We searched 12 crystals that contain boron for one with an electronic permittivity of 5.58, within 0.20. Each candidate was calculated in turn with PBEsol in VASP. We list below the minimum direct gap of each candidate. The values come from earlier calculations.

```json
[
  {"candidate": "NaMgBO3", "structure": "C2/c", "minimum direct gap (eV)": 3.7},
  {"candidate": "BPO4", "structure": "I-4", "minimum direct gap (eV)": 7.5},
  {"candidate": "AlGaB2N4", "structure": "P-42m", "minimum direct gap (eV)": 3.2},
  {"candidate": "B3AsP2", "structure": "P3m1", "minimum direct gap (eV)": 2.6},
  {"candidate": "AlGa2BN4", "structure": "P-42m", "minimum direct gap (eV)": 2.9},
  {"candidate": "BNO4", "structure": "I-4", "minimum direct gap (eV)": 6.5},
  {"candidate": "Al2GaBN4", "structure": "Pmm2", "minimum direct gap (eV)": 2.9},
  {"candidate": "AgBO2", "structure": "I-42d", "minimum direct gap (eV)": 1.6},
  {"candidate": "B2S3", "structure": "P3_121", "minimum direct gap (eV)": 2.0},
  {"candidate": "BPS4", "structure": "I-4", "minimum direct gap (eV)": 2.3},
  {"candidate": "GaBN2", "structure": "R3m", "minimum direct gap (eV)": 3.3},
  {"candidate": "BAsO4", "structure": "I-4", "minimum direct gap (eV)": 4.8}
]
```

The choice of candidates followed a trend from earlier results for crystals that contain boron. In these, the electronic permittivity mostly falls as the minimum direct gap rises.

The first candidate is B2S3. Its electronic permittivity is 6.66. The value is too high. The next candidate, AlGa2BN4, has a larger minimum direct gap of 2.9 eV and gives 5.50. With 5.50, AlGa2BN4 meets the target. This took two runs.